Finding the biaxial strain in the (0001) plane for a target volume per atom in NaSbO3 (R-3)

Calculations with LDA in CP2K are used to find a suitable biaxial strain in the (0001) plane for NaSbO3 (R-3). The target is a volume per atom of 12.774 Å³. The tolerance is 0.020 Å³. Only the settings -1, -0.5, 0, +0.5 and +1 % are available for runs.

A first calculation is made at −0.5 %. It returns 12.681 Å³. The current value is too low. It is known that stretching a crystal usually gives it more volume. The search therefore moves to 0 %, which gives 12.768 Å³. This value lies within the tolerance. The search is complete after two runs.